Problem: from 9 crystals of space group Cmmm, find a crystal with a volume per atom of 12.866 Å³ (tolerance 0.300 Å³). The volume per atom is computed with SevenNet-l3i5 in SevenNet for one candidate at a time.

The mean atomic mass of each candidate is already known and listed below.

| candidate | mean atomic mass (u) |
|---|---|
| GeTeO4 | 44 |
| InBiF4 | 67 |
| ZrTaMo | 123 |
| SnTeO4 | 52 |
| YSc2In2N5 | 48 |
| Cu5AgPt2 | 102 |
| AgMo3 | 99 |
| NbSiO4 | 31 |
| Zr2HfSn3O9 | 57 |

For crystals of space group Cmmm, earlier results indicate that a higher mean atomic mass mostly goes with a larger volume per atom. The search uses this relation.

We start with SnTeO4, which gives 13.703 Å³.

This is too high, so a crystal with a lower mean atomic mass is taken next: GeTeO4, with 44 u. It gives 12.060 Å³.

A linear estimate places the target near a mean atomic mass of 48 u. The next candidate is YSc2In2N5 (48 u), the closest of those remaining, with a result of 12.861 Å³.

This crystal is the one sought, and the search ends.